# Search over strain along [010] under uniaxial stress for a chosen transverse strain of MnI2 (C2/m)

Which strain along [010] under uniaxial stress brings the transverse strain of MnI2 (C2/m) to −0.22 %, give or take 0.04 %? The answer comes from LDA calculations in CP2K. The data set covers -1.6, -0.8, +0.8 and +1.6 % and no intermediate settings.

A first calculation at −1.6 % yields 0.43 %. So far the result is too high, and a crystal that is stretched in one direction usually shrinks across it. This points to −0.8 % as the next setting. It gives 0.23 %.

By a linear estimate from the last two runs, the target lies at about +1.00 %. Running at +0.8 %, the nearest available setting, gives −0.22 %. That result is close enough to −0.22 %, and the search stops after three runs.